# Adjustment of pressure to reach a specified lattice parameter a for Ti (fcc)

For Ti (fcc), the pressure yielding a lattice parameter a of 4.064 Å to within 0.008 Å is sought. MEAM calculations with LAMMPS 22 Jul 2025 are used for this purpose. Calculations were restricted to 0, 4, 8 and 12 GPa.

The search is started at 12 GPa, where 4.009 Å is obtained. The value obtained so far was too low. Since pressure usually shortens the lattice parameters, the search was moved to 8 GPa, where 4.045 Å was obtained. Proceeding further in the same direction, a calculation at 4 GPa is performed and gives 4.086 Å. No setting meets the tolerance. The neighbouring settings 4 GPa and 8 GPa give results either side of the target of 4.064 Å, but neither lies close enough. The nearer is 8 GPa, with 4.045 Å, and a straight line between the two results reaches 4.064 Å at about 6.1 GPa.